# Data on crystals that contain antimony: selection by elastic constant C44

Sought: a crystal among 13 crystals that contain antimony whose elastic constant C44 is 39 GPa, within 1 GPa. The elastic constant C44 is obtained with PBE+D3(BJ) in GPAW, for one candidate at a time.

Earlier calculations provide the formation energy of every candidate. The values are shown below.

```
candidate,formation energy (eV/atom)
BiSbI6 (R3),-0.74
Sb2I3Cl3 (P31m),-0.81
InSbSe3 (R3m),-0.39
AlSb (zinc blende),-0.09
Be2SbI (P3m1),0.08
GaSb (zinc blende),-0.12
BiSbSe3 (R3m),-0.33
InSbTeSe2 (R3m),-0.30
Sb2Se3 (R-3m),-0.27
Al3SbAs2 (I-4m2),-0.28
BiSbTe3 (R3m),-0.17
SbAsTeSe2 (R3m),-0.12
Sb2S3 (R-3m),-0.35
```

The choice was guided by earlier results for crystals that contain antimony, in which the elastic constant C44 is mostly higher where the formation energy is higher.

First, BiSbTe3 is calculated, giving an elastic constant C44 of 37 GPa. A crystal with a higher formation energy is required, as the last value is too low. GaSb, whose formation energy is -0.12 eV/atom, yields 39 GPa. The target 39 GPa is thereby met, so this crystal was taken as the one looked for.